**Strain along [001] under uniaxial stress required for a target uniaxial stress in InPt2P (Pmn2_1)**

The question here is at which strain along [001] under uniaxial stress the uniaxial stress of InPt2P (Pmn2_1) reaches -2.409 GPa, within 0.300 GPa. Calculations with PET-OMAD-S in UPET 0.3.1 are used to answer it. Calculations can be run only at the following settings: -2, -1, +1 and +2 %.

We start at +2 %, which gives 2.594 GPa. The value so far is too high. Since more stretching needs more tensile stress, the next run moves to -1 %, which gives -1.173 GPa.

Drawing a straight line through the last two results gives about -2.0 % for the target. The closest setting that can be run is -2 %. It gives -2.466 GPa. With this result inside the tolerance, the search for -2.409 GPa is complete after three runs.